# Adjusting share of Si replaced by Ti to reach a set lattice parameter a for SiO2 (P3_121)

Aim: find the share of Si replaced by Ti at which SiO2 (P3_121) has a lattice parameter a of 5.68 Å, within 0.04 Å. Calculations with PBE in VASP 6.6.1. Runs can be set up at 0, 33.3, 66.7 and 100 %. Intermediate settings are not possible.

At 66.7 % the first run gives 5.57 Å.

Below target. To find the direction, a second run at 0 %: 5.03 Å.

Moving the other way, to 100 %, gives 5.76 Å.

Search ended without a match. The results for 66.7 % and 100 %, which are neighbouring settings, lie on either side of 5.68 Å, both outside tolerance. 100 % is closest at 5.76 Å. Interpolated setting for the target: about 86 %.